Which biaxial strain in the (001) plane brings the volume per atom of YSc2InN4 (I-4m2) to 13.113 Å³, within 0.030 Å³? PBE calculations in VASP 6.6.1 give the answer. Settings are limited to -1, 0, +1 and +2 %.

At 0 %, the first run gives 12.775 Å³.

Stretching a crystal usually gives it more volume. With the current value too low, the next setting is +2 %, which yields 13.114 Å³. This is within tolerance of the target, so the search ends.